The aim is an effective hole mass of 0.72 mₑ, within 0.06 mₑ, among 10 crystals of four elements. Each candidate gets its own PBEsol calculation in GPAW.

Band gaps for each candidate, from earlier calculations:

| candidate | structure | band gap (eV) |
|---|---|---|
| Rb2GaInSe4 | I-42m | 1.9 |
| TiZn2GeO6 | R3 | 2.5 |
| TiSiN2O | Cc | 2.5 |
| LaAl2FeO6 | I-42m | 0.6 |
| LaLuAl2O6 | Fm-3m | 3.2 |
| Ca2HfSnO6 | Fm-3m | 3.7 |
| Ba2WPbO6 | I4/m | 1.9 |
| NiWPb2O6 | Fm-3m | 1.0 |
| MgCd3Te2Se2 | Pm | 0.5 |
| LiGaSeS | I2_12_12_1 | 2.5 |

Among crystals of four elements, a larger band gap has mostly gone with a larger effective hole mass in earlier results, so the choice is made with that in mind.

For Ca2HfSnO6, the first candidate, the calculated effective hole mass is 1.19 mₑ.

Above target, so the next pick is LaLuAl2O6, whose band gap, 3.2 eV, is smaller. Result: 0.78 mₑ.

This is the crystal we were looking for, so the search stops here.